### Crystals of three elements with a chosen electronic permittivity

Target: an electronic permittivity of 6.49, within 0.20. Candidates: 14 crystals of three elements. Method: PBEsol in VASP, one calculation at a time. Earlier calculations give the band gap of each candidate:

| candidate | band gap (eV) |
|---|---|
| K2PdF6 (Fm-3m) | 2.2 |
| KLaTe2 (R-3m) | 1.5 |
| SrMgC4 (Cmmm) | 1.7 |
| CdTiO3 (R32) | 1.9 |
| Al6P5N (P31m) | 1.4 |
| Cs3TaO8 (I-42m) | 3.2 |
| SnSiO4 (I-4m2) | 2.0 |
| K2HBr (P4/mmm) | 3.1 |
| GaInO3 (P6_3/mmc) | 1.5 |
| LiAsO3 (R-3) | 3.6 |
| MgSiO3 (R-3c) | 3.7 |
| Cs5RbO6 (Imm2) | 1.7 |
| LuAl3N4 (P3m1) | 2.8 |
| YAgS2 (R-3m) | 1.9 |

The choice rests on earlier results for crystals of three elements. In these, the electronic permittivity mostly falls as the band gap rises.

The search begins with MgSiO3, whose electronic permittivity is 3.29. The result is below the target. So the next pick is K2PdF6, with a smaller band gap of 2.2 eV. It gives 2.37. K2PdF6 breaks the rule of thumb. Its result lies further from the target. Other factors besides the band gap matter. The search continues. Since the result is too low, the next candidate has a smaller band gap. This is Al6P5N, with 1.4 eV. Its result: 8.45. Since the result is too high, the next candidate has a larger band gap. This is SnSiO4, with 2.0 eV. Its result: 3.72. The value falls short. The choice moves to a smaller band gap: KLaTe2, at 1.5 eV. It gives 6.47. The tolerance is met, so this is the crystal we wanted.